Task: find the share of Ni replaced by Pt at which the transverse speed of sound of NiSi (Pnma) reaches 2.699 km/s, within 0.060 km/s. We answer this with PBEsol calculations in the unnamed code. You can run the calculation at 0, 25, 50, 75 and 100 %, but at no other setting.

The search starts at 25 %, with a result of 3.292 km/s. Too high. With only one run, the direction is unknown. So we try 50 % next and get 2.899 km/s.

The result moved toward the target but did not reach it. So we go on to 100 % and get 2.467 km/s. A straight line through the last two points crosses the target near 73 %. The closest setting we can run is 75 %. It gives 2.709 km/s. This is within the tolerance, so the search ends.